For CoPdO2 (R-3m), the share of Co replaced by Cu required to bring the lattice parameter a to 2.8784 Å, within 0.0050 Å, was established by a series of r2SCAN calculations with VASP. The available settings are restricted to 0, 25, 50 and 75 %.

The search was started at 25 %, where 2.8516 Å was found. The value was too low. To establish the direction of the change, a further run was carried out at 0 %, which gave 2.8298 Å.

A straight line through the last two runs reaches the target at about 56 %. The nearest available setting, 50 %, gave 2.8699 Å. The last step went in the right direction but not far enough, so 75 % was tried next. It gave 2.8933 Å. Although the target of 2.8784 Å is bracketed by the results for the neighbouring settings 50 % and 75 %, both deviate from it by more than the tolerance. The best agreement is found for 50 %, with 2.8699 Å. By linear interpolation, the target would be reached at roughly 59 %.